The task: find the pressure at which GeO2 (rutile) has a lattice parameter a of 4.3388 Å, within 0.0040 Å. We calculate with PBEsol in VASP 6.6.1. The answer has to come from a fixed set of settings, because runs are possible only at 0, 4, 8 and 12 GPa.

Our first setting is 4 GPa. It gives 4.3946 Å. The last value is too high, and pressure usually shortens the lattice parameters. So we step to 12 GPa, where the calculation returns 4.3413 Å. This result meets the target within the tolerance, and the search ends.